**The pressure at which RbHf2GaO6 (P4/mmm) reaches a given band gap**

For RbHf2GaO6 (P4/mmm), the question is which pressure brings the band gap to 2.228 eV, within 0.004 eV. Runs with r2SCAN in VASP 6.6.1 settle it. We are restricted to the settings 0, 2.5, 5, 7.5 and 10 GPa, since these are the only ones for which calculations can be run.

Starting at 0 GPa, we find 2.195 eV.

Because the opening run used a setting at the end of the range and fell short, every remaining candidate lies on a single side of it. We take 5 GPa next and obtain 2.240 eV.

By a linear estimate from the two latest runs the target lies at about 3.7 GPa, so the next run is made at 2.5 GPa, the nearest setting available. It gives 2.218 eV.

The search ends without a setting that meets the tolerance. The neighbouring settings 2.5 GPa and 5 GPa give results on either side of 2.228 eV, and of these 2.5 GPa comes closest, with 2.218 eV. Interpolating linearly between them places the target at about 3.6 GPa.